## Search over strain along [1-100] under uniaxial stress for a specified minimum direct gap of In8Te3Se3S2 (P3m1)

At what strain along [1-100] under uniaxial stress does In8Te3Se3S2 (P3m1) have a minimum direct gap of 0.372 eV, within 0.020 eV? This is determined by calculation, using HSE06@PBE in GPAW. The crystal structures were relaxed beforehand with PBE+D3(BJ). The settings that can be calculated are -2.4, -1.2, 0 and +1.2 %. Values in between cannot be run.

The initial run was made at 0 % and gave 0.569 eV. That is too high. To establish the direction, a second run at -2.4 % was made, giving 0.738 eV. Wrong direction: the next run was therefore at +1.2 %, on the opposite side, and gives 0.366 eV. The search is complete after three runs: +1.2 %, with a value of 0.366 eV.